### Finding the share of Ge replaced by Si that gives GeSnO4 (Immm) the wanted lattice parameter a

My target is a lattice parameter a of 6.477 Å for GeSnO4 (Immm), with a tolerance of 0.007 Å. I vary the share of Ge replaced by Si and calculate each setting with r2SCAN+rVV10 in the unnamed code. My runs are restricted to 0, 25, 50, 75 and 100 %.

I started at 50 %, which gives 6.385 Å. That is too low, but from one run I cannot yet say which way the setting should change. A second run at 25 % gives 6.453 Å. The result is still short of the target, so I went further, to 0 %. The result there is 6.478 Å. With that, the target of 6.477 Å is met within the tolerance, after three runs in total. To reach exactly 6.477 Å, the interpolated setting would be about 1.0 %.

The table below lists all the runs I have described so far, in the order I made them.

| share replaced (%) | a (Å) |
|---|---|
| 50 | 6.385 |
| 25 | 6.453 |
| 0 | 6.478 |